Search over biaxial strain in the (001) plane for a chosen minimum direct gap of YScSi2O7 (C2)

The minimum direct gap of YScSi2O7 (C2) depends on the biaxial strain in the (001) plane. The aim is a value of 4.646 eV, within 0.020 eV. The runs use PBEsol in ABINIT 10.8.3. Calculations are available only at 0, +1.2, +2.4 and +3.6 %.

The first run is at 0 %. It gives 4.923 eV.

The first run used an extreme setting. Its value was too high. Only settings on one side remain. The next run uses +1.2 %. It gives 4.787 eV.

The last two runs define a straight line. It meets the target at about +2.4 %. The next run is at +2.4 %, the nearest available setting, and gives 4.643 eV.

The tolerance is met. The search took three runs in total.